**Searching point defects in crystals that contain selenium for a target change in volume per atom**

Which of 11 point defects in crystals that contain selenium has a change in volume per atom of -2.40 %, within 0.20 %? You calculate the change in volume per atom for one candidate at a time with PBE+D3(BJ) in GPAW 26.7.0.

Earlier calculations give the distance to the site's neighbours for every candidate. We collect these values in the following table.

```
candidate   crystal structure                                         defect  mean distance to neighbours (Å)
GaInTeSe                 P3m1                     Si-doped, cell of 32 atoms                            2.608
Zr2Sn2SeS7               P3m1                                         25% Sb                            2.624
Sn4Se3S5                   Cm                      I-doped, cell of 24 atoms                            3.033
HfTaW2Se8               P-6m2                                        12.5% P                            2.647
Mo2TeSe3                 Pmm2                                       16.7% As                            2.538
W2Mo2Se3S5               P3m1                                        11.1% I                            2.779
Ga3InTeSe3               P3m1                                       16.7% Bi                            2.825
Ga4TeSe3                 P3m1                     Bi-doped, cell of 32 atoms                            2.740
ZrSnSe2S2                P2/m  25% Cl, +3% biaxial strain in the (100) plane                            2.783
ZrHfTeSe3                  Pm                     Nb-doped, cell of 24 atoms                            2.650
TaMoSe4                 P-6m2                      W-doped, cell of 24 atoms                            2.545
```

The choice follows a trend from earlier results for point defects in crystals that contain selenium. Where the distance to the site's neighbours is larger, the change in volume per atom is mostly larger as well.

The search begins with W-doped TaMoSe4. The calculation yields a change in volume per atom of -1.22 %.

The result lies above the target. You move to a smaller distance to the site's neighbours and pick Mo2TeSe3 with 16.7% As (2.538 Å), which yields -2.28 %.

That matches the target of -2.40 %, and the search ends after two runs.